How the strain along [1-100] under uniaxial stress controls the minimum direct gap of YScAlInO6 (R3)

Here the task is to find which strain along [1-100] under uniaxial stress gives YScAlInO6 (R3) a minimum direct gap of 5.386 eV, within 0.010 eV, and HSE06 calculations in VASP do the work. Before any of this, the structures had been relaxed with a different method, PBE. Now, runs can be done at -1.5, 0, +1.5 and +3 %, but not at any other setting.

First we try 0 %. That gives 5.461 eV. That is too high, and from a single run we can't tell which way to move, so the second run goes at −1.5 %. It gives 5.500 eV. From the last two runs, a straight line suggests about +2.9 %. So +3 % is next, being the nearest we have, and it comes out at 5.297 eV. A straight line through the last two runs reaches the target at about +1.0 %. The nearest setting we can use is +1.5 %, and it gives 5.383 eV. This lands close enough to 5.386 eV, so we are done after four runs.

Below, the runs we just went through are gathered into a single table, kept in the order they were done.

| strain (%) | minimum direct gap (eV) |
|---|---|
| 0 | 5.461 |
| −1.5 | 5.500 |
| 3 | 5.297 |
| 1.5 | 5.383 |